I searched for the biaxial strain in the (0001) plane that gave InAlN2 (P3m1) a density of 5.574 g/cm³ within 0.020 g/cm³, calculating each setting with PBE+D3(BJ) in ABINIT. Runs were possible at -2, -1, 0, +1 and +2 % and at no other settings.

I started at 0 %, which gave 5.423 g/cm³. The result so far was too low, and stretching a crystal usually lowers its density. That pointed to −1 % as the next setting, which gave 5.503 g/cm³. Drawing a straight line through the last two results put the target at roughly −1.9 %, so I ran the closest available setting, −2 %. It gave 5.585 g/cm³. The result was within the tolerance, which ended the search after three runs.